Target: an effective hole mass of 0.573 mₑ for GaAlN2 (P3m1), within 0.006 mₑ. Setting varied: biaxial strain in the (0001) plane. Method: PBE in CP2K. The crystal structures were relaxed with PBEsol before these calculations. The data set covers 0, +1.5, +3 and +4.5 % and no other settings.

We start at 0 %. This gives 0.665 mₑ. At the end setting of the first run, the value was too high. So the search can only move one way. +1.5 % comes next, with a result of 0.593 mₑ. Still short of the target. We continue in the same direction to +3 %, which gives 0.576 mₑ. This is within the tolerance. The search ends here.